At which biaxial strain in the (10-10) plane does the strain normal to the plane of TiCoGe (P-62m) reach 1.20 %, within 0.10 %? Calculations with MACE-MPA-0 in MACE are used to answer this. Calculations are available at -1, -0.5, +0.5 and +1 % and at no other settings.

We begin at +1 %, where the calculation yields −1.09 %.
The value so far is too low. Since a crystal that is stretched in a plane usually gets thinner across it, the next setting is +0.5 %, which gives −0.55 %.
The linear estimate from the last two runs is about −1.12 %, and the nearest available setting, −1 %, yields 1.15 %.
Since this falls within the tolerance, the search is complete.